Selecting from crystals of space group C2/m by their shear moduli

Calculations with PET-OMat-S, carried out in UPET for one candidate after another, are used to find which of 15 crystals of space group C2/m has a shear modulus of 40.94 GPa within 6.00 GPa. For every candidate the mean nearest-neighbour distance is already known from earlier calculations. The table below collects these values.

| candidate | mean nearest-neighbour distance (Å) |
|---|---|
| Sc7GaN8 | 2.234 |
| Zr7HfC6N2 | 2.320 |
| TiV2Cr2N5 | 2.008 |
| SnPb5Se3S3 | 3.007 |
| ScAl2In2N5 | 2.127 |
| HfNb3O8 | 2.065 |
| MnSnS2 | 2.694 |
| TaPt5 | 2.764 |
| Zr2NbWC4 | 2.248 |
| In2Ni3Sn2 | 2.618 |
| TiIn6W | 2.982 |
| TiNb2Al8 | 2.722 |
| Ti2SiTe6 | 2.754 |
| La4C2N5 | 1.918 |
| Nb6C5N | 2.210 |

Earlier results for crystals of space group C2/m show that those with a larger mean nearest-neighbour distance mostly have a lower shear modulus. This trend guides the choice of candidates.

We begin with TiV2Cr2N5, which gives 111.49 GPa.

Since the value exceeds the target, the search moves to In2Ni3Sn2, whose mean nearest-neighbour distance of 2.618 Å is larger. Its result is 39.86 GPa.

Since this falls within the tolerance, the search is complete and this crystal is the answer.